Finding the pressure at which TiTaN2 (P-6m2) reaches the wanted Fermi velocity

At what pressure does the Fermi velocity of TiTaN2 (P-6m2) come to 3.98 ×10⁵ m/s, within 0.01 ×10⁵ m/s? The runs below, done with LDA in VASP 6.6.1, answer this. I should say that runs are possible at 0, 2, 4 and 8 GPa and at nothing in between.

The first setting tried was 0 GPa, and it gave 3.94 ×10⁵ m/s. Next comes 4 GPa, with a result of 3.99 ×10⁵ m/s. The reason for this choice is that the first run, at an end of the available settings, gave a value that was too low, which leaves only one side open. That meets the target within the tolerance, so there was no need to go further. In all, the search used two runs. Between the runs, an interpolation puts exactly 3.98 ×10⁵ m/s at about 3.20 GPa.